For Ca2Zn2SeS3 (P3m1), the thickness of a film with (11-20) faces giving a band gap of 2.677 eV, within 0.020 eV, is located through PBE calculations in VASP 6.6.1. Permitted settings for the runs are 4.2, 6.3, 8.3 and 10.4 Å. Intermediate values are not available.

At 6.3 Å, the result is 2.396 eV. Below target, direction unknown. Next run at 10.4 Å: 2.262 eV. That step went the wrong way. At 4.2 Å, on the opposite side, the result is 2.667 eV. The target is met within the tolerance, which ends the search.